**A wanted band gap among crystals with the fluorite structure**

Target: a band gap of 6.6 eV, within 0.3 eV. Candidates: 10 crystals with the fluorite structure. I calculate them one by one with PBE, in the unnamed plane-wave code.

Known shortest interatomic distances of the candidates, from earlier calculations:

| candidate | shortest distance (Å) |
|---|---|
| CaF2 | 2.386 |
| ZrSe2 | 2.857 |
| SrF2 | 2.536 |
| TeO2 | 2.332 |
| HfO2 | 2.208 |
| HfSi2 | 2.711 |
| TaGe2 | 2.718 |
| YbSi2 | 2.796 |
| PbF2 | 2.598 |
| MoS2 | 2.576 |

Earlier results for crystals with the fluorite structure show that those with a larger shortest interatomic distance mostly have a smaller band gap. I use this to choose candidates.

Starting with CaF2: 7.1 eV. That is above the target. Next is SrF2, with a larger shortest interatomic distance of 2.536 Å. Result: 6.8 eV. That matches 6.6 eV, so the search ends here.